At what share of Pd replaced by Pt does ScPdSb (half-Heusler) have a lattice parameter a of 6.3747 Å, to within 0.0004 Å? I find out with calculations in MACE 0.3.16, using MACE-MPA-0. For this question I am restricted to runs at 0, 25, 50, 75 and 100 %.

Beginning with 25 %, I get 6.3704 Å.

The value is below the target. A single run does not tell me the direction, so I try 0 % next and get 6.3679 Å.

A straight line through the last two runs reaches the target at about 68 %. The nearest setting available is 75 %, which gives 6.3748 Å.

This meets the target of 6.3747 Å within the tolerance, so no further run is needed.

Below, in order of execution, are all the runs covered in this entry.

| share replaced (%) | a (Å) |
|---|---|
| 25 | 6.3704 |
| 0 | 6.3679 |
| 75 | 6.3748 |